Here is how I looked for the pressure that brings the minimum direct gap of Y2AlIn2N5 (Imm2) to 1.591 eV, within 0.003 eV. All runs used LDA in CP2K 2026.2. For the geometries, I used structures relaxed with PBE. Runs are possible at 0, 3, 6 and 9 GPa and at no setting in between.

The run at 0 GPa came first, with 1.414 eV. Because the starting run was at the edge of the settings and fell short, the candidates narrowed to one side. Running 3 GPa gave 1.535 eV. Still short of the target after a step the right way, I tried 6 GPa, which gave 1.590 eV. That was close enough, so the search ended after three runs.